Locating a target minimum direct gap among crystals that contain indium

A crystal with a minimum direct gap of 0.731 eV, within 0.100 eV, was searched for among 12 crystals that contain indium. To this end, the minimum direct gap was computed with VASP, using TASK, for one candidate at a time. The structures used here were obtained from a preceding relaxation with r2SCAN.

Values of the mean atomic mass, available for all candidates beforehand, are collected below.

| candidate | structure | mean atomic mass (u) |
|---|---|---|
| GaIn4Sb2P3 | Imm2 | 86.5 |
| V2GaInO8 | P-1 | 34.5 |
| MgGaInO4 | Imma | 39.0 |
| ZnInCuSe3 | Cm | 80.1 |
| YV2InO8 | I-4 | 36.1 |
| Al3InPN3 | Pm | 33.6 |
| Sc2In2BN5 | R3m | 40.0 |
| CaInAsSe | R3m | 77.2 |
| NbInO4 | I-4m2 | 45.3 |
| AlGa2InAs4 | P3m1 | 72.6 |
| GaIn2Sb3 | I-4m2 | 110.8 |
| In2BP3 | I-4m2 | 55.6 |

Among crystals that contain indium, a higher mean atomic mass has been found in earlier results to go mostly with a smaller minimum direct gap, and the selection was guided accordingly.

1. Initially, GaIn4Sb2P3 was calculated, and its minimum direct gap was found to be 0.596 eV.
2. This result is too low, so a crystal with a lower mean atomic mass was chosen next: ZnInCuSe3, whose mean atomic mass is 80.1 u. It gave 0.690 eV.

Since this result lies within the tolerance, the search was concluded with this crystal.